The target is a lattice parameter a of 2.9815 Å for Ti2AlC (P6_3/mmc), to within 0.0040 Å. Runs with PBE in GPAW at different values of the pressure are used to locate it. We were able to run the calculations at 0, 5, 10 and 15 GPa, and at no other settings.

Starting at 0 GPa, we obtain 3.0667 Å. With the value too high, the choice of the next setting follows from the fact that pressure usually shortens the lattice parameters. Accordingly, 10 GPa is tried next, and it yields 3.0052 Å.

A straight line through the last two runs reaches the target at about 13.9 GPa. The nearest available setting is 15 GPa, which gives 2.9794 Å. Since this matches the target of 2.9815 Å within the tolerance, no further runs are needed.